## Finding the pressure that gives Hg2GeSnO5 (P3m1) its target mean nearest-neighbour distance

The question for Hg2GeSnO5 (P3m1) is at which pressure its mean nearest-neighbour distance reaches 2.1358 Å, within 0.0006 Å. We answer it with r2SCAN+D3(BJ) calculations in VASP. The choice is restricted to the settings we can actually run, which are 0, 1.5, 3 and 4.5 GPa.

Starting point: 0 GPa, which gives 2.1484 Å. So far the result is too high. We know that pressure usually brings the atoms closer together, so that points to 1.5 GPa as the next setting. It gives 2.1439 Å. From the last two runs, a linear estimate lands at about 4.2 GPa. The closest setting we can use is 4.5 GPa. Result: 2.1355 Å. The search ends here, since this is within the tolerance. Total: three runs.